## Solving for share of Hf replaced by Ti at a prescribed band gap of HfO2 (P4_2/nmc)

We seek the share of Hf replaced by Ti that brings the band gap of HfO2 (P4_2/nmc) to 3.72 eV, within 0.03 eV, using r2SCAN calculations in VASP 6.6.1. All structures were first relaxed with PBEsol. Restriction: the setting is limited to 0, 25, 50, 75 and 100 %.

First result, at 50 %, is 3.65 eV.

Since the value is too low and one run cannot show the direction, the next run is at 0 %. It gives 5.10 eV.

Target bracketed by 0 % and 50 %. Next: 25 %, giving 3.81 eV.

Search ended without a match. Adjacent settings 25 % and 50 % bracket 3.72 eV, yet neither is within the tolerance. The nearer result is that of 50 %, 3.65 eV. By linear interpolation, the target would be reached at about 39 %.